**Locating the biaxial strain in the (0001) plane at which SiO2 (P3_221) reached the desired band gap**

The search concerned SiO2 (P3_221): at which biaxial strain in the (0001) plane would its band gap be 5.82 eV, within 0.01 eV? It was carried out with revPBE in SIESTA. Only the settings -3, -2, -1 and 0 % were open to calculation.

The search began at 0 %, where the value came out at 5.78 eV.

A value that was too low came from the first run, which had used the outermost setting. This left settings on a single side, and the run with -1 % that came next gave 5.82 eV.

This lay within the tolerance of the target, and the search ended there after two runs.